The target is a maximum zone-centre phonon frequency without LO shift of 109.1 cm⁻¹, within 20.0 cm⁻¹, among 10 crystals that contain tin. Each candidate is calculated in turn with LDA, using SIESTA 5.4.2. Known values of mean atomic mass for all candidates are listed below.

```
candidate           mean atomic mass (u)
Cd2Sn2Se3S (R3m)                   91.40
SnO (P4/nmm)                       67.35
In5Sn (R32)                       115.47
TiFe2Sn (Heusler)                  69.57
HfSnSe3S (P3m1)                    94.36
SnPbSbH (Amm2)                    112.17
MgSnN2 (R3m)                       42.76
ZnCdSn2O4 (P4/mmm)                 59.90
SiGeSn2O8 (I-4m2)                  38.84
GeSnTe2 (R-3m)                    111.63
```

Within crystals that contain tin, earlier results link a higher mean atomic mass to a lower maximum zone-centre phonon frequency without LO shift in most cases, which guides the choice of candidates.

The search opens with SnO, whose maximum zone-centre phonon frequency without LO shift comes out as 471.0 cm⁻¹.

Too high a value calls for a higher mean atomic mass. The candidate SnPbSbH, with 112.17 u, is calculated next and gives 442.9 cm⁻¹.

With the result too high, In5Sn is chosen for its higher mean atomic mass of 115.47 u. It returns 118.6 cm⁻¹.

That value meets the target of 109.1 cm⁻¹, so this crystal is the one looked for.